Identification of a crystal with a given band gap among crystals that contain molybdenum

The target is a band gap of 2.072 eV, with a tolerance of 0.020 eV, and the candidates are 12 crystals that contain molybdenum. Their band gap is calculated individually with PBE0@PBE in GPAW. All calculations use structures relaxed beforehand with rev-vdW-DF2.

The following table lists the candidates together with the mean atomic mass of each, already known.

| candidate | structure | mean atomic mass (u) |
|---|---|---|
| WMo3Se8 | P-6m2 | 92.0 |
| Mo4TeSe5S2 | P3m1 | 80.9 |
| W3MoSe3S5 | Pm | 87.1 |
| WMo2S6 | P3m1 | 63.1 |
| W3MoSe8 | Pmm2 | 106.6 |
| WMo3Te5S3 | Pm | 100.5 |
| WMoTe3S | Pmc2_1 | 115.8 |
| WMoS4 | Pmma | 68.0 |
| MoS2 | P6_3/mmc | 53.4 |
| Mo4Te7Se | Pm | 113.0 |
| Mo4Te7S | Pm | 109.1 |
| Mo4Te2SeS5 | Cm | 73.2 |

For crystals that contain molybdenum, previous calculations indicate that the band gap is mostly smaller where the mean atomic mass is higher. The candidates are selected on this basis.

Starting with WMo3Te5S3, one obtains 1.817 eV.

Being below the target, the result points to a crystal with a lower mean atomic mass. For Mo4TeSe5S2, with 80.9 u, the calculation gives 1.306 eV.

The result for Mo4TeSe5S2 moved away from the target, contrary to the rule of thumb, so the mean atomic mass alone does not determine the outcome. The search continues. Since the value is too low, the search moves to a lower mean atomic mass and takes MoS2 (53.4 u), which yields 2.057 eV.

The crystal sought has thereby been found, after three runs in total.